Finding the pressure that gives NbS (NiAs type) a target mean nearest-neighbour distance

For NbS (NiAs type), which pressure brings the mean nearest-neighbour distance to 2.5170 Å, within 0.0020 Å? Each trial is a PET-MAD-S 1.6 calculation in UPET 0.3.1. The available settings are 0, 2.5, 5 and 7.5 GPa. There are no runs at any other setting.

The first run is at 0 GPa and gives 2.5298 Å. We know that pressure usually brings the atoms closer together. With the current value too high, that points to 5 GPa, and the run there gives 2.5071 Å. A linear estimate from the last two runs gives about 2.8 GPa. The closest available setting is 2.5 GPa, and it gives 2.5180 Å. That is close enough to 2.5170 Å, within the tolerance, so the search ends after three runs.